**Searching among crystals that contain aluminium for a given formation energy**

Which of 10 crystals that contain aluminium has a formation energy of -0.4410 eV/atom, to within 0.0200 eV/atom? We calculate the formation energy with PBE in the unnamed plane-wave code, one candidate at a time.

Below is the mean nearest-neighbour distance of each candidate, taken from earlier calculations.

```
candidate	structure	mean nearest-neighbour distance (Å)
KScAl2Au2	Cm	2.698
KYAl2Au2	Cm	2.775
Al3Ga2InTe4S4	Pm	2.513
TiAl2CoAg2	Amm2	2.601
YAl3In2N6	P3m1	2.189
AlGa2As2P	P3m1	2.436
HfAlCu2	P4mm	2.614
AlGa3Co4	Im-3m	2.489
GaAlSb2	R3m	2.692
AlGa5N6	P3m1	1.950
```

To choose the next candidate, we use a trend seen in earlier results for crystals that contain aluminium: where the mean nearest-neighbour distance is larger, the formation energy is mostly higher as well. The first candidate is AlGa5N6, and its formation energy comes out as -0.5943 eV/atom. This is too low, so we turn to a crystal with a larger mean nearest-neighbour distance: YAl3In2N6, whose mean nearest-neighbour distance is 2.189 Å. It gives -0.5770 eV/atom. The value lies below the target. Moving to a larger mean nearest-neighbour distance, we calculate AlGa2As2P, whose mean nearest-neighbour distance is 2.436 Å, and get -0.4310 eV/atom. That is close enough to the target of -0.4410 eV/atom, so this crystal is our answer.